Runs at different values of the shear strain between [100] and [001] were performed with r2SCAN in the unnamed code in order to bring the electronic permittivity of BaTiO3 (Amm2) to 5.231, within 0.004. Runs can be carried out at 0, +1.12, +2.25 and +3.38 % and at no other settings.

The first calculation, at 0 %, gives 5.295. With the first run placed at the extreme setting and its value too high, all remaining candidates lay on one side. Of these, +2.25 % was calculated next and yielded 5.229. This is within the tolerance of the target, 5.231, and the search was ended after two runs. An interpolation between the runs places the exact value of 5.231 at about +2.18 %.